# Strain along [001] under uniaxial stress needed for Nb2O5 (C2/m) to reach a target maximum zone-centre phonon frequency without LO shift

For Nb2O5 (C2/m), the strain along [001] under uniaxial stress was sought at which the maximum zone-centre phonon frequency without LO shift equalled 786.08 cm⁻¹ to within 0.40 cm⁻¹. All runs used PET-OMat-S in UPET. Only the settings -3, -2, -1 and 0 % were available for runs.

The search started at 0 %, which gave 790.51 cm⁻¹.

Since the first run was already at the limit of the range and gave too high a value, the remaining settings all lay in one direction. -2 % was selected next. Result: 784.74 cm⁻¹.

Since the results at -2 % and 0 % bracketed the target, the next run was at -1 %, between them. This gave 786.24 cm⁻¹.

That value lay within the tolerance, and the search was closed.

An interpolation between the runs put exactly 786.08 cm⁻¹ at approximately -1.11 %.